# Searching crystals that contain tungsten for a target formation energy

Which of 13 crystals that contain tungsten has a formation energy of -0.1711 eV/atom, within 0.0300 eV/atom? The formation energy is calculated with rev-vdW-DF2 in VASP 6.6.1 for one candidate at a time.

For each candidate the volume per atom is already known from earlier work of this kind and appears in the table that follows.

| candidate | structure | volume per atom (Å³) |
|---|---|---|
| WTeSe | P-6m2 | 22.916 |
| W4TeSe4S3 | Pm | 20.364 |
| VW2MoS8 | Imm2 | 17.625 |
| WSnSe4 | P-3m1 | 23.343 |
| WMoTe3Se | P2_1/m | 24.316 |
| NbW3Se3S5 | P3m1 | 19.196 |
| ZrWSn2S4 | P-6m2 | 22.093 |
| W2TeSe3 | P3m1 | 21.737 |
| PtW3Se3S5 | P3m1 | 19.127 |
| W2Te3Se | P3m1 | 24.155 |
| W4Te5S3 | Pm | 23.941 |
| WSe2 | P6_3/mmc | 20.614 |
| W2Te3Se | P2_1/m | 24.971 |

For crystals that contain tungsten, previous results indicate that the formation energy is mostly higher where the volume per atom is larger. The search uses this to select candidates. The search starts with WTeSe, which gives -0.2714 eV/atom. This is too low, so a crystal with a larger volume per atom comes next: W4Te5S3, with a volume per atom of 23.941 Å³. It gives -0.3061 eV/atom. The result for W4Te5S3 moved away from the target, against the rule of thumb, so the volume per atom is not all that counts. The search goes on. To raise the value, a crystal with a larger volume per atom is needed. W2Te3Se (P2_1/m), with 24.971 Å³, gives -0.1825 eV/atom. After three runs, W2Te3Se (P2_1/m) is found to meet the target, with -0.1825 eV/atom.